Among 11 crystals that contain aluminium, which one has a band gap of 1.54 eV, within 0.10 eV? I find out with r2SCAN+rVV10 calculations in VASP, one crystal at a time. All calculations start from structures relaxed with another method, PBEsol.

The mean atomic mass of each candidate is already known and listed below.

| candidate | mean atomic mass (u) |
|---|---|
| Y2Sc2AlN5 (R3m) | 36.5 |
| Sc2AlInN4 (Cm) | 36.0 |
| Al4GaInN6 (Cm) | 31.4 |
| AlGaIn2S6 (R3) | 51.9 |
| AlGa2In5As2N6 (Imm2) | 60.9 |
| Al2Ga3N5 (Cm) | 33.3 |
| HfAlTlBi2 (P-4m2) | 165.6 |
| LuAl2GaO6 (Cm) | 39.5 |
| MgSc2AlAg4 (P4/mmm) | 71.6 |
| Al2GaInAsN3 (Amm2) | 44.4 |
| AlIn2AsP2 (P3m1) | 65.6 |

Among crystals that contain aluminium, earlier results show that a higher mean atomic mass mostly comes with a smaller band gap. So I use the mean atomic mass to decide which candidate to try.

1. The first candidate is HfAlTlBi2, and its band gap comes out as 0.00 eV.
2. The result is below the target. I therefore choose MgSc2AlAg4, with a lower mean atomic mass of 71.6 u, and get 0.00 eV.
3. This is too low, so I take a crystal with a lower mean atomic mass next: Al4GaInN6, whose mean atomic mass is 31.4 u. It gives 2.93 eV.
4. By a straight line through the two latest results, the target should lie at a mean atomic mass near 50.5 u. The remaining crystal closest to this is AlGaIn2S6 (51.9 u). Its result is 1.60 eV.

That fits 1.54 eV within the tolerance, and the search ends after four runs.